## Which of the crystals of four elements has the formation energy we want

I used SevenNet-l3i5 in SevenNet 0.13.0 to find which of 14 crystals of four elements reaches a formation energy of -2.17 eV/atom. The tolerance was 0.10 eV/atom, and each run covered one candidate.

Here is the mean nearest-neighbour distance of each candidate, taken from earlier calculations.

| candidate | mean nearest-neighbour distance (Å) |
|---|---|
| SrSc2ZrO6 (I-42m) | 2.148 |
| GaIn2BiO6 (R3) | 2.101 |
| GaCuHg2S4 (Aem2) | 2.381 |
| ScNbPb2O6 (P4/mmm) | 2.170 |
| Mg2SiSnO6 (Cc) | 1.847 |
| Ba2Bi2Se3O2 (C2/m) | 2.516 |
| TaAlSi2O8 (I-4m2) | 1.696 |
| Y2Hf2InN5 (R-3m) | 2.342 |
| NiRu3Si3Ge (Pm) | 2.413 |
| Sc2AlBiO6 (R3) | 2.023 |
| EuAl9NiPd (P-6m2) | 2.563 |
| NiCu2Ag3Sb2 (R3m) | 2.719 |
| NbVAs2Cl2 (P2/m) | 2.447 |
| ZrHf2TiSe8 (I-4) | 2.616 |

For crystals of four elements, earlier results link the two properties. Those with a larger mean nearest-neighbour distance mostly have a higher formation energy. I picked candidates on that basis.

1. The first candidate is Mg2SiSnO6. Its formation energy comes out as -2.31 eV/atom.
2. That is too low. So the next candidate has a larger mean nearest-neighbour distance: Sc2AlBiO6, at 2.023 Å. It gives -2.76 eV/atom.
3. The rule of thumb doesn't hold for Sc2AlBiO6. Its result moved away from the target, so mean nearest-neighbour distance is not the whole story. Since the result is below the target, I moved to a larger mean nearest-neighbour distance and took ScNbPb2O6 (2.170 Å), which gave -2.22 eV/atom.

This is the one. The search among the crystals stops here.